Objective: find the biaxial strain in the (001) plane at which the density of GaIn3P4 (P-4m2) reaches 4.451 g/cm³ within 0.004 g/cm³. Each run is a GFN1-xTB calculation in tblite 0.8.0. Runs are available only at the following settings: -1.6, -0.8, 0 and +0.8 %.

The first run is made at 0 % and gives 4.420 g/cm³. Because stretching a crystal usually lowers its density, and the value obtained so far is too low, the search moves to -1.6 %. This run gives 4.479 g/cm³. A straight line through the two most recent results crosses the target at approximately -0.84 %. Calculated at -0.8 %: 4.449 g/cm³. At -0.8 %, with 4.449 g/cm³, the condition is fulfilled, and the search ends after three runs.

Each run described above appears below, ordered by time of execution.

| strain (%) | density (g/cm³) |
|---|---|
| 0 | 4.420 |
| -1.6 | 4.479 |
| -0.8 | 4.449 |